At which share of Ga replaced by In does Ga5As3P2 (Imm2) attain a formation energy of -0.298 eV/atom within 0.007 eV/atom? I address this question with PET-OMat-S in UPET. Only the settings 0, 40, 60, 80 and 100 % could be computed, so the answer has to be chosen from among them.

The initial run at 60 % gives a value of -0.263 eV/atom. This is too high, and a single run does not show which direction to take, so I run a second calculation at 40 %. It gives -0.295 eV/atom. With -0.295 eV/atom at 40 %, the target of -0.298 eV/atom is reached after two runs.